# Target mean nearest-neighbour distance for TiNb5AlRu7 (Amm2): search over strain along [010] under uniaxial stress

At which strain along [010] under uniaxial stress does the mean nearest-neighbour distance of TiNb5AlRu7 (Amm2) reach 2.6619 Å, within 0.0005 Å? We answer this with PBE calculations in the unnamed plane-wave code. The setting can take the values 0, +1, +2 and +3 %, and runs at intermediate settings are not possible.

At 0 %, the first result is 2.6683 Å. Run one was made at the edge of the available settings. Its value was too high, which leaves settings on one side only. Setting +1 % comes next and gives 2.6657 Å.

From the last two runs, a linear estimate gives +2.5 %. At +2 %, the closest available setting, the result is 2.6628 Å. The last step went the right way but not far enough, so we continue to +3 %. It gives 2.6603 Å. Neither +2 % nor +3 % meets the tolerance, although the target of 2.6619 Å lies between their results and the two settings are neighbours. The closest result is 2.6628 Å, from +2 %. Drawing a straight line between both results gives about +2.4 % for the target.